Tuning the mean nearest-neighbour distance of Zn5CdTe5Se (P3m1) by biaxial strain in the (11-20) plane

The aim is the biaxial strain in the (11-20) plane that brings the mean nearest-neighbour distance of Zn5CdTe5Se (P3m1) to 2.6062 Å within 0.0010 Å. The calculations use PBEsol in the unnamed code. Calculations are available only at 0, +0.8, +1.6 and +2.4 %.

We begin at 0 %, which gives 2.6000 Å. The value so far is too low. Since stretching a crystal usually moves its atoms apart, the next run used +0.8 %, which gave 2.6065 Å. The result meets the target of 2.6062 Å within the tolerance, ending the search after two runs.